The question is at which strain along [0001] under uniaxial stress the minimum direct gap of ZnBeS2 (P3m1) reaches 3.35 eV, within 0.02 eV. We answer it with LDA calculations in GPAW. Keep in mind that the calculations are available at -2, -1, 0, +1 and +2 % and at no other settings.

Run 1 is at 0 % and yields 3.22 eV. Too low. One run is not enough to know which way to go, so the next run is at +2 %. It gives 3.00 eV. A straight line through the last two runs reaches the target at about −1.2 %. The nearest available setting is −1 %, which gives 3.30 eV. Since the last step moved toward the target without reaching it, we go further, to −2 %, and obtain 3.35 eV. That result is close enough to the target, and the search ends.